Calculations with PET-OMAD-S in UPET 0.3.1 are used to determine the share of Ni replaced by Ir at which the bulk modulus of NiSi2 (fluorite) comes to 162 GPa, within a tolerance of 1 GPa. The calculations, however, can only be carried out at 0, 25, 50 and 75 %, and at no other settings.

The first run, at 50 %, gives 168 GPa. The result is too high, but a single run leaves the direction open. A second calculation at 0 % gives 156 GPa. A linear estimate from the last two runs places the target at roughly 25 %, so the next run is at the nearest available setting, 25 %. It gives 161 GPa. That is within the tolerance around the target of 162 GPa, which brings the search to an end.

All of the calculations mentioned above appear in the table below, listed in the order in which they were run.

| share replaced (%) | bulk modulus (GPa) |
|---|---|
| 50 | 168 |
| 0 | 156 |
| 25 | 161 |